The biaxial strain in the (0001) plane at which WMoSe2S2 (P-6m2) has the wanted minimum direct gap

Which biaxial strain in the (0001) plane puts the minimum direct gap of WMoSe2S2 (P-6m2) at 1.096 eV, within 0.030 eV? Calculations with r2SCAN+rVV10 in VASP 6.6.1 settle it. Runs are only available at -3, -1.5, 0 and +1.5 %.

At 0 % the result is 0.695 eV. Too low, but one run can't show which way to move. A second run at -3 %: 1.113 eV. That meets the target of 1.096 eV within the tolerance, so no further runs are needed.